Search among crystals that contain cadmium for a target shear modulus

Here, 13 crystals that contain cadmium are candidates, and the task is to find one whose shear modulus is 18.4 GPa, within 0.6 GPa. Shear modulus is calculated for each in turn with PET-OMat-S in UPET 0.3.1.

Each candidate's mean nearest-neighbour distance, known from earlier calculations, is given in the following table.

<table>
<tr><th>candidate</th><th>mean nearest-neighbour distance (Å)</th></tr>
<tr><td>Zn3CdO4 (P-4m2)</td><td>2.03</td></tr>
<tr><td>LaCd (CsCl type)</td><td>3.41</td></tr>
<tr><td>ScCdSi (P-6m2)</td><td>2.75</td></tr>
<tr><td>ErYGaCd (F-43m)</td><td>3.15</td></tr>
<tr><td>ZnCd2Te3 (I-4m2)</td><td>2.78</td></tr>
<tr><td>CdS (zinc blende)</td><td>2.57</td></tr>
<tr><td>Mg3Zn2Cd5Se4S6 (P1)</td><td>2.49</td></tr>
<tr><td>MgZn3CdSe5 (R3m)</td><td>2.51</td></tr>
<tr><td>BeCdSeS (Cm)</td><td>2.27</td></tr>
<tr><td>ZnCd2Hg3Te6 (P3m1)</td><td>2.83</td></tr>
<tr><td>MgCd2HgS4 (P3m1)</td><td>2.54</td></tr>
<tr><td>Cd5SeS4 (Cm)</td><td>2.58</td></tr>
<tr><td>ZnCdSeS (P3m1)</td><td>2.44</td></tr>
</table>

Guiding the choice here is a trend from earlier results for crystals that contain cadmium, in which a larger mean nearest-neighbour distance mostly comes with a lower shear modulus.

1. First, ZnCdSeS is calculated, giving 20.8 GPa.
2. Too high. Next comes CdS, whose mean nearest-neighbour distance is larger at 2.57 Å, and it gives 18.4 GPa.

This matches the target of 18.4 GPa within the tolerance, and after two runs the crystal sought has been found.